**Finding the strain along [001] under uniaxial stress that gives TiNbN2 (P4/mmm) a target volume per atom**

For TiNbN2 (P4/mmm), I want the strain along [001] under uniaxial stress that puts the volume per atom at 10.180 Å³, within 0.010 Å³. The runs use SCAN in VASP. The available settings are -1.6, -0.8, 0, +0.8 and +1.6 %, and I have no runs between them.

At 0 %, the first result is 10.137 Å³. So far the result is too low, and stretching a crystal usually gives it more volume. I therefore tried +0.8 % next and got 10.184 Å³. With this, the search is done. The result is within the tolerance, and it took two runs. Between the runs, interpolation gives about +0.732 % for exactly 10.180 Å³.